The search described here concerns the thickness of a film with (001) faces at which the net spin moment per atom of LaMnSi2 (Cmcm) attains 0.566 μB, allowing a deviation of 0.004 μB. It relies on calculations with PBEsol, run in CP2K. The set of permitted settings comprises 4, 6, 8 and 10 Å and nothing beyond these.

The first run, at 4 Å, gives 0.900 μB. At the limit of the range the value obtained was higher than required. The search therefore moves inward to 8 Å, for which the calculation gives 0.575 μB. The direction of the last step was correct, but its size was insufficient, so a run at 10 Å, beyond the previous setting, follows. It gives 0.564 μB. This value lies within the tolerance, and the search concludes.